To pin down the strain along [001] under uniaxial stress at which LaN (rock salt) had a uniaxial stress of 3.058 GPa, within 0.300 GPa, a series of MACE-MPA-0 runs was made in MACE. Only a fixed set of settings was available for the simulations: -2.4, -1.2, +1.2 and +2.4 %.

At +1.2 %, the starting point, the result was 1.540 GPa.

With the current value too low, the search drew on a basic fact: more stretching needs more tensile stress. Following it, the next run was made at +2.4 % and gave 2.869 GPa.

That was close enough to 3.058 GPa, and the search ended after two runs.